**Which value of the share of Cd replaced by Sr gives CdF2 (fluorite) the wanted refractive index**

We sought the share of Cd replaced by Sr at which the refractive index of CdF2 (fluorite) reaches 1.646, within 0.009. The refractive index was calculated with PBEsol in VASP. Only 0, 25, 50, 75 and 100 % are available as settings for the runs.

A first calculation at 0 % yields 1.694. Since the first run used an extreme setting and came out too high, the search could only continue in one direction. 50 % was next and gave 1.598. From a straight line through the last two results, the target lies at about 25 %. At 25 %, the closest setting, the value is 1.645. This is within the tolerance, and the search ends.